Among 10 films with (010) faces, the goal is an ionisation energy of 4.62 eV, within 0.06 eV. Candidates are calculated individually with PBEsol using GPAW. Earlier calculations give the band gap for every candidate, listed below.

| candidate | crystal structure | film | band gap (eV) |
|---|---|---|---|
| Al4AsP3(010) | Cm | 9.8 Å | 0.8 |
| ZnCd3Se2S2(010) | Cm | 10.3 Å | 1.7 |
| LiGaS2(010) | Pna2_1 | 11.8 Å | 2.9 |
| Li2TiO3(010) | Immm | 7.9 Å | 3.1 |
| Ga5Sb4As(010) | Cm | 8.5 Å | 0.6 |
| BiSI(010) | Pnma | 8.3 Å | 1.9 |
| Ge3Sn(010) | P2_1/m | 8.2 Å, H-capped | 1.1 |
| SiGe3Cl(010) | – | 13 Å, H-capped, Cl at the surface | 0.2 |
| Mg2SiO4(010) | Pbam | 4.4 Å | 2.8 |
| Sn2Pb3S5(010) | C2/m | 11.7 Å | 0.9 |

Earlier results show that, for films with (010) faces, those with a larger band gap mostly have a higher ionisation energy. The choice of candidates follows this.

I started with Li2TiO3(010), whose ionisation energy comes out as 6.09 eV. That is too high, so the next candidate should have a smaller band gap: Sn2Pb3S5(010), with 0.9 eV. It gives 4.27 eV. A linear estimate based on the last two results points to a band gap of around 1.3 eV. I took Ge3Sn(010), whose band gap of 1.1 eV is closest, and got 4.66 eV. This crystal matches the target within tolerance, which ends the search.